Using VASP with PBE, we calculate the volume per atom of one candidate at a time until one of the 12 crystals that contain iron comes within 0.10 Å³ of 11.83 Å³.

The mean atomic mass of all candidates is known beforehand and is given in the table.

| candidate | structure | mean atomic mass (u) |
|---|---|---|
| Sm3Fe3B2C3 | P6_3/mmc | 61.48 |
| FeAuSi2 | Pmn2_1 | 77.25 |
| TmFe10Mo2 | Immm | 70.71 |
| YFe10Re2 | Immm | 78.44 |
| Fe2Ru | Fmmm | 70.92 |
| FeNiB2 | I-4m2 | 34.04 |
| Tm2Fe12P7 | P-6 | 58.32 |
| Ca2Fe2CuP4 | Ibam | 42.14 |
| CaCdFe4O8 | R3m | 35.99 |
| FeCuRe2 | Pmm2 | 122.95 |
| FeCo2Ni | P3m1 | 58.10 |
| FeNiP | Pm | 48.50 |

Among crystals that contain iron, a higher mean atomic mass has mostly gone with a larger volume per atom in earlier results. This tells us where to look first.

The first candidate is FeNiP, and its volume per atom comes out as 11.06 Å³. The result is below the target, so the next candidate should have a higher mean atomic mass. We take FeCo2Ni, whose mean atomic mass is 58.10 u, and get 11.06 Å³. Too low. We therefore choose TmFe10Mo2, with a higher mean atomic mass of 70.71 u, and obtain 13.13 Å³. A straight line through the last two results puts the target at a mean atomic mass of about 62.79 u. Of the candidates left, Sm3Fe3B2C3 comes nearest, with 61.48 u, and it gives 14.29 Å³. The result for Sm3Fe3B2C3 moved away from the target, against the rule of thumb. So mean atomic mass is not all that counts, and we carry on with the search. Since we are above the target, we move to a lower mean atomic mass. The candidate is Tm2Fe12P7 (58.32 u), and it gives 11.91 Å³. This crystal meets the target of 11.83 Å³ within the tolerance, so it is the one we were looking for. The search took five runs.